# Finding the biaxial strain in the (010) plane that gives Ti2TaNbSi4 (Pmmm) a chosen mean nearest-neighbour distance

Using PBE in SIESTA, we search for the biaxial strain in the (010) plane at which the mean nearest-neighbour distance of Ti2TaNbSi4 (Pmmm) comes to 2.600 Å, allowing a deviation of 0.004 Å. The calculations cover only the settings -1.6, -0.8, 0, +0.8 and +1.6 %.

We start the search at 0 %, which gives 2.587 Å. So far the value is too low. Given that stretching a crystal usually moves its atoms apart, the search turns to +0.8 %, where the calculation yields 2.608 Å. The settings 0 % and +0.8 % are neighbours, and the target 2.600 Å lies between their results, yet neither result falls within the tolerance. The closer of the two is +0.8 %, with 2.608 Å. A straight line between the two results reaches the target at about +0.50 %.